Picking one of the films that contain arsenic by its electron affinity

Among 11 films that contain arsenic, which one reaches an electron affinity of 3.74 eV, within 0.04 eV? We calculate the electron affinity with PBEsol in VASP, candidate by candidate.

For each candidate, earlier calculations provide the band gap. These values are collected below.

```
candidate	crystal structure	film	band gap (eV)
AlIn2Sb2As(100)	Imm2	4.4 Å	1.23
AlGa2As2N(100)	Imm2	3.7 Å	0.37
Co2SbAsSe2(001)	P2_1	17.4 Å	0.23
Ca2Si2As3Br3(010)	Cm	4.1 Å	1.55
Ga4InAs5(11-20)	R3m	4.1 Å	1.51
In2AsP(11-20)	R3m	10.6 Å	0.86
In6Sb2AsP3(010)	Cm	13.0 Å	0.64
BAs(110)	zinc blende	16.9 Å	0.20
GaIn2AsN2(11-20)	P3m1	7.2 Å	0.27
GaInAsN(11-20)	–	7 Å, As at the surface	0.18
NaLiAsPN4(100)	I-4	12.4 Å	1.17
```

Among films that contain arsenic, a larger band gap mostly goes with a smaller electron affinity. Earlier results show this. It guides which candidate to try next.

First candidate: Ca2Si2As3Br3(010), with an electron affinity of 3.47 eV. The last result is too low. So the next candidate has a smaller band gap: AlIn2Sb2As(100), at 1.23 eV. It gives 3.78 eV. The target was 3.74 eV. This crystal meets it, so the search stops here.